To identify a crystal with a change in volume per atom of 1.326 % (tolerance 0.100 %) among 10 indium-doped crystals that contain sulfur, SevenNet-0+D3(BJ) calculations were run in SevenNet for one candidate at a time. For each candidate, the distance to the site's neighbours was already available from earlier calculations and is listed here.

| candidate | crystal structure | defect | mean distance to neighbours (Å) |
|---|---|---|---|
| GeS2 | P4_2/nmc | In-doped, cell of 54 atoms | 2.47 |
| ZrSnS4 | P3m1 | In-doped, cell of 24 atoms | 2.62 |
| SnS2 | CdI2 type | In-doped, cell of 27 atoms | 2.63 |
| Zn5CdTe5S | P3m1 | In-doped, cell of 48 atoms | 2.80 |
| MoSeS | C2/m | In-doped, cell of 24 atoms | 2.60 |
| WMoS4 | P-6m2 | In-doped, cell of 24 atoms | 2.51 |
| SiS2 | P2_1/c | In-doped, cell of 36 atoms | 2.47 |
| TiSnS4 | P3m1 | In-doped, cell of 24 atoms | 2.59 |
| CdHgSeS | R3m | In-doped, −1.5% biaxial strain in the (0001) plane, cell of 28 atoms | 2.53 |
| HfTiSn2S8 | P3m1 | In-doped, cell of 36 atoms | 2.61 |

Earlier results for indium-doped crystals that contain sulfur had shown a tendency for those with a larger distance to the site's neighbours to have a smaller change in volume per atom, and the search made use of this.

The first candidate was In-doped HfTiSn2S8, for which the change in volume per atom came out as 0.167 %. The next candidate, In-doped CdHgSeS, was chosen for its smaller distance to the site's neighbours of 2.53 Å, because the previous value was too low. It gave 0.021 %. With In-doped CdHgSeS, the value departed from the target, contrary to the guide. Since the distance to the site's neighbours was evidently not the only influence, more candidates were tried. The next candidate, In-doped GeS2, was chosen for its smaller distance to the site's neighbours of 2.47 Å, because the previous value was too low. It gave 1.406 %. With this result, the crystal that was looked for had been found.